Solving for the strain along [110] under uniaxial stress at which ZnTe (zinc blende) reaches a target density

The target is a density of 5.655 g/cm³ for ZnTe (zinc blende), within 0.006 g/cm³. The setting to vary is the strain along [110] under uniaxial stress. Each run uses r2SCAN in GPAW. The available settings are -1.5, 0, +1.5 and +3 %. No others can be used.

The first run is at +3 %. It gives 5.582 g/cm³. The value so far is too low. We know that stretching a crystal usually lowers its density. The next setting is therefore +1.5 %. It gives 5.618 g/cm³. A straight line through the last two runs reaches the target at about 0.0 %. The nearest available setting is 0 %. It gives 5.657 g/cm³. The target of 5.655 g/cm³ is met within the tolerance. The search stops here.